Among 13 tellurium-doped crystals, which one has a substitution energy of 0.680 eV, within 0.090 eV? I find out with r2SCAN calculations in VASP, one crystal at a time. From earlier calculations I already know the change in volume per atom of every candidate:

```
candidate    crystal structure                      defect  change in volume (%)
K4Na4AsPCl2                 Pm  Te-doped, cell of 24 atoms                   2.5
PdSe2                     Pa-3  Te-doped, cell of 24 atoms                   1.5
YS                   rock salt  Te-doped, cell of 32 atoms                   2.5
Cd2SeS                    P3m1  Te-doped, cell of 36 atoms                   1.2
CaZn2P2                  P-3m1  Te-doped, cell of 30 atoms                   3.5
MgHgSe2                 P6_3mc  Te-doped, cell of 32 atoms                   1.5
CaCuAs                P6_3/mmc  Te-doped, cell of 24 atoms                   2.7
Al3InSb2AsP               Pmm2  Te-doped, cell of 32 atoms                   2.1
MgCd5S6                   P3m1  Te-doped, cell of 36 atoms                   1.9
In3Sb2P                   P3m1  Te-doped, cell of 24 atoms                   1.5
AlN                zinc blende  Te-doped, cell of 54 atoms                   2.6
TiSn3S8                   R-3m  Te-doped, cell of 24 atoms                   3.0
Cu2ZnSnSe4               I-42m  Te-doped, cell of 32 atoms                   2.7
```

In earlier results for tellurium-doped crystals, the change in volume per atom and the substitution energy mostly rise together: a larger change in volume per atom usually means a higher substitution energy. I let this guide the search.

1. My first calculation is for Te-doped K4Na4AsPCl2, which gives 0.878 eV.
2. This is too high, so I take a crystal with a smaller change in volume per atom next: Te-doped Al3InSb2AsP, whose change in volume per atom is 2.1 %. It gives 1.049 eV.
3. The result for Te-doped Al3InSb2AsP moved away from the target, against the rule of thumb, so change in volume per atom is not all that counts. I continue the search. I need a lower value, so I go to a crystal with a smaller change in volume per atom. For Te-doped MgCd5S6, with 1.9 %, I get 0.764 eV.

That fits 0.680 eV within the tolerance, and the search ends after three runs.